Which biaxial strain in the (001) plane gives SnSiO4 (P2_1/c) a density of 5.77 g/cm³, within 0.02 g/cm³, is the question here, and calculations with r2SCAN in VASP settle it. Only the settings -2.4, -1.2, 0, +1.2 and +2.4 % enter the calculations, so the answer must come from among them.

The first run, at 0 %, gives 5.96 g/cm³. The value so far is too high. Since stretching a crystal usually lowers its density, the search moves to +1.2 %, which gives 5.86 g/cm³. A straight line through the last two runs reaches the target at about +2.3 %. The nearest available setting is +2.4 %, and it gives 5.77 g/cm³. With this result inside the tolerance, the search concludes.